### Tuning the minimum direct gap of KAlF4 (I-4m2) by thickness of a film with (100) faces

Task: find the thickness of a film with (100) faces at which the minimum direct gap of KAlF4 (I-4m2) reaches 6.403 eV, within 0.010 eV. Calculations with PBE in the unnamed code answer this. The available settings are limited to 7.3, 11, 14.6 and 18.3 Å. No other values can be run.

At 14.6 Å, the result is 6.150 eV.

The first value was too low. A run at 7.3 Å, made to find the direction, gives 6.396 eV. This is close enough to 6.403 eV. The search is complete.